Band gap of KYS2 (R-3m) as a function of biaxial strain in the (0001) plane

The aim is to find the biaxial strain in the (0001) plane at which the band gap of KYS2 (R-3m) reaches 2.385 eV, within 0.010 eV. This is determined with PW91 calculations in VASP 6.6.1. Runs are available at -1.5, -0.75, 0, +0.75 and +1.5 % and at no intermediate or further settings.

Starting at -1.5 %, the calculated value is 2.240 eV. With the first run at the edge of the range giving too low a value, the search could only move in one direction. 0 % was therefore used next and gave 2.344 eV. A straight line through the last two runs reaches the target at about +0.59 %. The nearest available setting is +0.75 %, which gives 2.389 eV. This meets the target within the tolerance. The search stops here, with three runs made in total.